Which of 13 crystals of space group P4/mmm that contain tin comes to a longitudinal speed of sound of 2.594 km/s, within 0.100 km/s? Calculations with PET-OMAD-S in UPET, made one candidate at a time, answer this. I list below the volume per atom of the candidates, as known from earlier calculations.

```
candidate    volume per atom (Å³)
CaSnBi2                      28.5
Cs4SnPbCl12                  31.2
CaTl2Sn                      26.5
Cd3SnS4                      20.6
Zn3SnTe4                     24.8
Ca2CdSnS4                    22.0
CsSnI2Cl                     41.4
SnPbTe2                      32.3
SnPbSe2                      27.4
InAg6Sn                      18.0
SnPb3Te3Se                   31.7
Sn2Pb2TeSe3                  28.8
SnSF2                        20.9
```

Among crystals of space group P4/mmm that contain tin, a larger volume per atom has mostly gone with a lower longitudinal speed of sound in earlier results. This guided the choice of candidates.

A first calculation for CaSnBi2 gave 2.782 km/s.

With the result too high, a larger volume per atom was called for, and Sn2Pb2TeSe3 (28.8 Å³) came next, giving 3.302 km/s.

The result for Sn2Pb2TeSe3 moved away from the target, against the rule of thumb, so the volume per atom is not all that counts. To bring the value down, I chose SnPbTe2, whose volume per atom is larger at 32.3 Å³. Its result was 3.082 km/s.

A straight line through the last two results put the target at a volume per atom of about 40.1 Å³. Of the remaining candidates, CsSnI2Cl came nearest (41.4 Å³) and gave 2.626 km/s.

That places the crystal within the tolerance, and the search among the candidates ended there.